### Dependence of the density of BaSrPb2S6 (I-42m) on pressure

The pressure is varied until the calculated density of BaSrPb2S6 (I-42m) comes within 0.01 g/cm³ of 5.16 g/cm³. All runs use LDA in SIESTA. No settings other than 0, 1, 2 and 3 GPa are accessible to calculation.

The first run, at 0 GPa, gives 5.06 g/cm³.

At this stage the result was too low. It is known that pressure raises the density. Accordingly, the search moved to 2 GPa, where the calculated value was 5.25 g/cm³.

A linear estimate from the last two runs places the target near 1.1 GPa. The closest available setting is 1 GPa, which gives 5.16 g/cm³.

This satisfies the tolerance. In total the search comprised three runs.

All calculations described above are summarized below in chronological order.

| pressure (GPa) | density (g/cm³) |
|---|---|
| 0 | 5.06 |
| 2 | 5.25 |
| 1 | 5.16 |